At which pressure does LiI (rock salt) have a volume per atom of 24.579 Å³? A deviation of up to 0.090 Å³ is accepted. The search uses PET-OMAD-S calculations run in UPET. Only the settings 0, 0.5, 1 and 2 GPa are available for runs.

A first run at 0 GPa gives 25.652 Å³. The last result was too high. It follows from physics that pressure lowers the volume per atom. The search accordingly proceeds to 0.5 GPa. The run gives 25.106 Å³. Drawing a straight line through the last two runs puts the target at about 0.98 GPa. The run is made at 1 GPa, as close as possible. It gives 24.623 Å³. The condition is fulfilled. No further runs are needed.